We want the minimum optical phonon frequency of PdPt (P4/mmm) to be 142.9 cm⁻¹, give or take 0.4 cm⁻¹. The setting we change is the biaxial strain in the (001) plane. Each run is a PET-OMat-S calculation in UPET 0.3.1. Keep the available settings in mind. They are -0.75, 0, +0.75 and +1.5 %, and nothing in between.

The first run, at 0 %, gives 137.8 cm⁻¹. Too low. We do not yet know which way the setting should move. A second run at -0.75 % gives 134.2 cm⁻¹.

A straight line through the last two points meets the target at roughly +1.06 %. So we try +0.75 % next. The result is 140.8 cm⁻¹. Draw a straight line through the last two results. It hits the target near +1.23 %. We run at +1.5 %, the closest setting we have, and get 143.1 cm⁻¹. That is within the tolerance, so the search stops here.